Among 15 crystals of space group R3m, we look for a band gap of 1.41 eV, within 0.10 eV. Calculations with HSE06 in VASP 6.6.1 handle one candidate at a time. Before these calculations, the structures had already been relaxed with PBE. Each candidate comes with a known mean atomic mass:

```
candidate   mean atomic mass (u)
Bi3Sb5                    154.47
In2TeC                     92.31
Sb3As5                     92.49
Mg4CdSe5                   60.45
Mg2ZnCdO4                  36.30
ZnCdO2                     52.45
Mg5Te3Se2                  66.23
CrCuS2                     44.92
BiSb                      165.37
MgTiO3                     24.03
Cu3AgSO                    57.76
CsScPBr                    72.19
Tl3S3N                    103.33
CsRbICl                    95.18
ZnCd3TeSe3                 95.89
```

Earlier results for crystals of space group R3m show a pattern. Those with a higher mean atomic mass mostly have a smaller band gap. That helps steer the search.

1. We start with In2TeC. The calculation gives 0.00 eV.
2. The result is too low. The next pick is ZnCdO2, with a lower mean atomic mass of 52.45 u. It returns 1.36 eV.

The result falls within the tolerance. This is the crystal the search set out to find.